Which of 13 point defects in crystals that contain nickel has a change in volume per atom of 7.65 %, within 0.20 %? The change in volume per atom is calculated with PBE in SIESTA 5.4.2, one candidate at a time. From earlier calculations, the distance to the site's neighbours is known for every candidate:

| candidate | crystal structure | defect | mean distance to neighbours (Å) |
|---|---|---|---|
| Ni7Pt | C2/m | 14.3% Pd | 2.595 |
| CoNi2Si6 | P-3m1 | 12.5% Cu | 2.416 |
| Ni3Cu3Sn2 | P-6m2 | 16.7% Ag | 2.749 |
| NiPt4Si5 | P3m1 | 6.67% Al | 2.597 |
| Al3Ni2 | R-3m | 25% Cu | 2.669 |
| FeNi3 | Cmmm | 16.7% Cu | 2.516 |
| NiSi2 | fluorite | Al-doped, cell of 24 atoms | 2.405 |
| MnNi2Sb | Heusler | 25% Li | 2.681 |
| Al4Ni3Pt | P4/mmm | 8.33% Ag | 2.595 |
| MgNi2O4 | I4_1/a | 25% Mn | 1.923 |
| Al4NiCu3 | P4/mmm | 25% In | 2.929 |
| CoNiPd2 | P4/mmm | 25% Cu | 2.684 |
| Al2NiCu | P4/mmm | 12.5% Pt | 2.581 |

The choice is guided by earlier results for point defects in crystals that contain nickel: where the distance to the site's neighbours is larger, the change in volume per atom is mostly larger as well.

CoNi2Si6 with 12.5% Cu comes first. Its change in volume per atom is 1.12 %.

Since the value is too low, Ni3Cu3Sn2 with 16.7% Ag is tried next for its larger distance to the site's neighbours of 2.749 Å. It gives 2.94 %.

The result falls short of the target, so a crystal with a larger distance to the site's neighbours follows. Al4NiCu3 with 25% In, with 2.929 Å, gives 7.78 %.

The result lies within the tolerance, so this is the crystal being sought.